Question: at which pressure does the density of InCuSn (I4mm) come to 7.69 g/cm³, within 0.02 g/cm³? I answer it with PBE calculations in SIESTA 5.4.2. Only 0, 1, 2 and 3 GPa can be computed, so I stay with those.

The first run, at 2 GPa, gives 7.84 g/cm³.

Current result: too high. Because pressure raises the density, the next setting is 1 GPa. It gives 7.70 g/cm³.

That is within the tolerance, so I stop here.